### Searching among crystals of three elements for a crystal with a given formation energy

I search 12 crystals of three elements for a formation energy of −0.6484 eV/atom, allowing 0.0800 eV/atom. One candidate at a time, I compute the formation energy with r2SCAN in GPAW.

Below is the mean atomic mass of every candidate, known before the search.

| candidate | structure | mean atomic mass (u) |
|---|---|---|
| ZrTi2N3 | P2/m | 38.16 |
| HfTiN2 | P-3m1 | 63.59 |
| MgSnAs2 | I-42d | 73.21 |
| GaPt6Bi | P4/mmm | 181.15 |
| InNi3Bi | P-6m2 | 99.98 |
| AlGaO3 | R32 | 28.94 |
| NiCu2Sn | Heusler | 76.12 |
| Ag5Cl4F | I4/mmm | 70.01 |
| TiVS4 | I4_1md | 37.84 |
| In5Sb2P3 | Cm | 91.05 |
| Pt3W2Ge | Cm | 170.92 |
| HfTiS4 | Pc | 59.10 |

I choose using a trend from earlier results for crystals of three elements: where the mean atomic mass is higher, the formation energy is mostly higher as well.

My first choice is HfTiS4, which gives −1.5408 eV/atom.

To bring the value up I need a higher mean atomic mass, so I calculate In5Sb2P3 (91.05 u) and find −0.2961 eV/atom.

I draw a straight line through the last two results. It meets the target at a mean atomic mass near 82.01 u, so I take NiCu2Sn, with 76.12 u, and get 0.0743 eV/atom.

With NiCu2Sn I went further from the target, contrary to the rule of thumb. The mean atomic mass alone does not decide the matter, and I go on. To bring the value down I need a lower mean atomic mass, so I calculate HfTiN2 (63.59 u) and find −1.8720 eV/atom.

The straight line through the last two results crosses the target at a mean atomic mass of about 71.47 u. I therefore calculate Ag5Cl4F (70.01 u), which gives −0.6884 eV/atom.

This crystal is the answer, and I need no further candidates.